The task is to find, among 10 crystals of space group I-4, one with a density of 5.50 g/cm³ ± 0.20 g/cm³. Candidates are calculated one by one with PBEsol in VASP.

Known beforehand is the mean atomic mass of every candidate:

| candidate | mean atomic mass (u) |
|---|---|
| MnGaCu2Se4 | 71 |
| Mg2SiSnP4 | 40 |
| AlPS4 | 31 |
| TaZn2BAs4 | 78 |
| MgCd4O5 | 55 |
| ZnCu2GeS4 | 49 |
| RbLaAu4O8 | 81 |
| Ga4Si2SeS | 56 |
| In2CuAgS4 | 66 |
| ZrHfTiGeO8 | 43 |

The candidates are crystals of space group I-4. In earlier results for such crystals, a higher mean atomic mass mostly went with a higher density. This rule guides the search.

Mg2SiSnP4 goes first and gives 2.92 g/cm³. This is below the target. A candidate with a higher mean atomic mass is needed, and Ga4Si2SeS (56 u) is chosen. It gives 4.19 g/cm³. A straight line through the last two results puts the target at a mean atomic mass of about 73 u. Of the candidates left, MnGaCu2Se4 is closest, at 71 u. It gives 5.53 g/cm³. This crystal matches the target. The search ends after three runs.